We look for the pressure at which Fe7Ru (P-6m2) has a mean nearest-neighbour distance of 2.427 Å, within 0.002 Å. All runs use PET-OMat-S in UPET. Only the settings 0, 4, 8 and 16 GPa are available for runs.

Run 1 at 8 GPa gives 2.415 Å.

It is known that pressure usually brings the atoms closer together. With the value too low, the next setting is 4 GPa, and it gives 2.426 Å. This is close enough to the target, and the search ends after two runs.